Runs with PBEsol in VASP search for the share of O replaced by S that brings the lattice parameter a of TiO2 (rutile) to 5.4037 Å, within 0.0500 Å. At 0, 25, 50, 75 and 100 % a run is possible, and at no other setting.

At 25 %, the first result is 4.9350 Å. Below target. A second run at 50 % is needed to see the direction, and it gives 5.3718 Å. Here the search ends, since the result is within the tolerance.